Goal: one of 8 bismuth-doped crystals with a substitution energy of 0.38 eV, within 0.04 eV. Candidates are calculated singly with PET-OMAD-S in UPET.

I list below the known distance to the site's neighbours of the candidates, as obtained in earlier calculations.

```
candidate,crystal structure,defect,mean distance to neighbours (Å)
Li2Cu2TeSe,P4mm,"Bi-doped, cell of 24 atoms",2.767
Sn2TeS,R-3m,"Bi-doped, cell of 28 atoms",2.988
Sn4Pb2Te3Se3,P2/m,"Bi-doped, cell of 24 atoms",3.051
Sc5Pb3,P6_3/mcm,"Bi-doped, cell of 32 atoms",3.175
TaW7N8,Pm,"Bi-doped, cell of 32 atoms",2.867
LiInMo3O8,P3m1,"Bi-doped, cell of 26 atoms",2.244
Cd3TeSe2,P-3m1,"Bi-doped, cell of 24 atoms",3.047
Ag,P6_3/mmc,"Bi-doped, cell of 48 atoms",2.956
```

For bismuth-doped crystals, earlier results link a larger distance to the site's neighbours to a lower value of substitution energy in most cases. I pick candidates with this in mind.

First I calculate Bi-doped Ag and get 0.55 eV. The result is above the target. Next is Bi-doped Sn2TeS, with a larger distance to the site's neighbours of 2.988 Å, which gives 0.36 eV. This is the crystal I was looking for, so the search ends here.